## Density among crystals of space group Fm-3m that contain iridium

We search 8 crystals of space group Fm-3m that contain iridium for a density of 17.7 g/cm³, within 0.6 g/cm³. The calculations use PBE in VASP. One candidate is done at a time.

For each candidate the mean atomic mass is available in advance:

```
candidate,mean atomic mass (u)
Sr6Ir,103
Au3Ir,196
Al7Ir,48
Pt6IrGe,179
GaIr3,162
Ir,192
IrGeF6,47
PtIr3,193
```

Among crystals of space group Fm-3m that contain iridium, earlier results link the two properties. When the mean atomic mass is higher, the density is mostly higher. The choice follows this.

For Pt6IrGe, the first candidate, the calculation gives 19.3 g/cm³.

The last result is too high. So a crystal with a lower mean atomic mass is next: GaIr3, with 162 u. It gives 18.0 g/cm³.

The result is within the tolerance. The search ends with this crystal.